### The biaxial strain in the (0001) plane at which AlIn3O6 (R3) reaches a target in-plane stress

For AlIn3O6 (R3), we search for the biaxial strain in the (0001) plane that gives an in-plane stress of −5.835 GPa within 0.600 GPa. The calculations use PBE in CP2K. Calculations are possible at -1.6, -0.8, +0.8 and +1.6 % and at no intermediate or further settings.

Our first run uses +0.8 % and returns 2.736 GPa.

So far the result is too high, and more stretching needs more tensile stress. The search therefore continues with −0.8 % and obtains −2.856 GPa.

A straight line through the two latest results crosses the target near −1.65 %. We therefore calculate at −1.6 %, the nearest setting, and get −5.825 GPa.

With this value inside the tolerance, no further run is needed.